**Finding the biaxial strain in the (100) plane that gives LuYSi2O7 (C2/m) the wanted band gap**

For LuYSi2O7 (C2/m), the biaxial strain in the (100) plane is varied until the band gap is 5.26 eV within 0.01 eV. Each run is an r2SCAN+rVV10 calculation in VASP. Relaxation was done separately, with r2SCAN, ahead of these calculations. We can run at -1.5, -1, -0.5 and 0 %, nothing in between.

A first calculation at −1 % yields 5.33 eV. The result lies above the target, so a second run at −0.5 % is needed to find the direction. It gives 5.29 eV. By a straight line through the last two points, the target lies at about −0.12 %. The run at 0 %, the closest setting available, gives 5.24 eV. The target of 5.26 eV is bracketed by −0.5 % and 0 %, adjacent settings whose results both fall outside the tolerance. The nearer one is 0 % (5.24 eV). By straight-line interpolation the target would be reached at about −0.20 %.

Full run list, in order:

```
strain (%)  band gap (eV)
−1                   5.33
−0.5                 5.29
0                    5.24
```